The question here is which share of Ti replaced by Hf brings the lattice parameter a of TiN (rock salt) to 4.409 Å, within 0.010 Å. I ran LDA in the unnamed plane-wave code to find it. The available runs cover 0, 25, 50, 75 and 100 % and nothing in between.

At 0 % the result is 4.172 Å. My first run used a setting at one end of the available range, and the value came out too low. That left only the settings on one side. I ran 50 % next, and it gave 4.343 Å.

From a straight line through the last two runs I expect the target near 69 %, so I go to 75 %, the closest available. The result is 4.410 Å. This lies close enough to the target of 4.409 Å, and I stopped after three runs.

Each run discussed in this entry appears in the following table, in the order it was made.

| share replaced (%) | a (Å) |
|---|---|
| 0 | 4.172 |
| 50 | 4.343 |
| 75 | 4.410 |